# Finding a crystal with a given minimum optical phonon frequency among crystals of space group P3m1

The question is which of 10 crystals of space group P3m1 reaches a minimum optical phonon frequency of 35 cm⁻¹, to within 2 cm⁻¹. Each candidate is calculated separately with PBEsol, using GPAW. The following table shows each candidate with its known mean atomic mass.

```
candidate,mean atomic mass (u)
Zn2HgTe3,119.02
NaLi5As2,25.94
CaMg2BiAs,74.52
InAgSe2,95.16
LiCuBrCl,46.46
Al2GaNi2,48.21
TaSi3C4,39.16
GeSn2Te2S,99.55
LaAlAsP,67.95
Cd2HgTe2S,118.78
```

To decide which candidate to try, we use what is known about crystals of space group P3m1. Earlier results show that those with a higher mean atomic mass mostly have a lower minimum optical phonon frequency. Starting with NaLi5As2, we obtain 74 cm⁻¹. The value exceeds the target, so a crystal with a higher mean atomic mass comes next. For LiCuBrCl, with 46.46 u, the result is 34 cm⁻¹. No further crystals need to be checked, because this result is within the tolerance. This crystal is the one that was looked for.